Screening crystals of space group P-6m2 that contain carbon by maximum zone-centre phonon frequency without LO shift

This search runs through 11 crystals of space group P-6m2 that contain carbon one by one. It stops at a maximum zone-centre phonon frequency without LO shift of 561.1 cm⁻¹, within 7.0 cm⁻¹. All calculations use MACE-MPA-0 in MACE.

Known values of the bulk modulus, from earlier calculations, are as follows:

| candidate | bulk modulus (GPa) |
|---|---|
| TiTa6SiC4 | 264 |
| AlGaMo4C2 | 182 |
| In2CO | 96 |
| Nb4AlCdC2 | 140 |
| TiNbAlC | 151 |
| Ti4AlInC2 | 140 |
| HfW4C5 | 406 |
| Hf4AlCdC2 | 125 |
| HfTa6SiC4 | 262 |
| HfNb3C2N2 | 300 |
| Zr3TaC4 | 193 |

Among crystals of space group P-6m2 that contain carbon, a higher bulk modulus mostly goes with a higher maximum zone-centre phonon frequency without LO shift. Earlier results show this. The choice of candidate follows it.

The search starts with TiTa6SiC4. The result is 591.3 cm⁻¹.

That is too high. The next candidate has a lower bulk modulus: HfTa6SiC4, at 262 GPa. It gives 586.3 cm⁻¹.

The value lies above the target. A candidate with a lower bulk modulus is needed. Zr3TaC4, at 193 GPa, gives 541.2 cm⁻¹.

The search ends without a match. Based on the results so far and the rule that guided the search, the wanted crystal should have a bulk modulus between 193 GPa and 262 GPa. No untried candidate falls in that range. The closest result was that of Zr3TaC4, at 541.2 cm⁻¹.